The task was to find a crystal with an ionisation energy of 5.526 eV, within 0.060 eV, among 11 single layers. Calculations used LDA in VASP 6.6.1, one crystal after another.

The band gap of every candidate was already known from earlier calculations. Here they are.

| candidate | band gap (eV) |
|---|---|
| MoS3 | 0.4 |
| WO2 | 1.4 |
| CdSe | 0.3 |
| NbSeI2 | 0.6 |
| Mg4I3Br5 | 3.8 |
| TiBrN | 0.5 |
| Al2SeS | 2.0 |
| ZnCl2 | 4.6 |
| Sb2TeS2 | 0.6 |
| BiSb3Se6 | 0.5 |
| Sb4Te3S3 | 0.6 |

We relied on a trend seen in single layers. Where the band gap was larger, the ionisation energy was mostly higher too. The next candidate was picked on that basis. The first candidate was ZnCl2. Its ionisation energy came out as 7.816 eV. That was too high. So a crystal with a smaller band gap came next: TiBrN, with 0.5 eV. It gave 6.355 eV. Above the target. A crystal with a smaller band gap was needed. We took CdSe (0.3 eV), which gave 5.193 eV. The value fell short, so we moved to a larger band gap. MoS3, at 0.4 eV, gave 6.168 eV. The target window for band gap was set at 0.3 eV to 0.4 eV. It followed from the earlier results and the rule that guided the search. No candidate left untried had a band gap inside it. The nearest value was CdSe's, 5.193 eV. The search ended there.